This search looks for the biaxial strain in the (001) plane that gives B2SbAs (P-4m2) a band gap of 0.309 eV, to within 0.030 eV. Each run is a PW91 calculation in FLEUR MaX-R8.1. Before the calculations, all structures were relaxed with PBEsol. Runs can be made at 0, +1.2, +2.4 and +3.6 % only.

The search starts at 0 %. This gives 0.832 eV. A result that is too high at an extreme setting leaves settings on one side only. The search therefore continued with +1.2 %. This run gave 0.748 eV. The step went in the right direction but fell short. At +3.6 %, further along, the value is 0.316 eV. This is within the tolerance, and the search ended.

All runs are given in the following table. They appear in the order in which they were made.

<table>
<tr><th>strain (%)</th><th>band gap (eV)</th></tr>
<tr><td>0</td><td>0.832</td></tr>
<tr><td>1.2</td><td>0.748</td></tr>
<tr><td>3.6</td><td>0.316</td></tr>
</table>